At which biaxial strain in the (0001) plane does the maximum zone-centre phonon frequency without LO shift of AlN (wurtzite) come to 699.67 cm⁻¹, within a tolerance of 2.00 cm⁻¹? To answer this, a series of PBEsol calculations was run in GPAW 26.7.0. Calculations are available only at -1.2, 0, +1.2 and +2.4 %, so the answer can be given only in terms of these settings.

The first run, at +2.4 %, gives 696.32 cm⁻¹.

With the first run at one end of the range producing a value that was too low, only settings lying on one side were left to examine. Of these, 0 % came next, and the result was 713.72 cm⁻¹.

Since the target falls between the results at 0 % and +2.4 %, a setting between them, +1.2 %, is tried next, giving 704.52 cm⁻¹.

At this point the search stops without success. The results for +1.2 % and +2.4 % enclose the target of 699.67 cm⁻¹, yet these neighbouring settings both miss the tolerance. Of the two, +2.4 % comes closest with 696.32 cm⁻¹, and a linear estimate between them puts the target at approximately +1.9 %.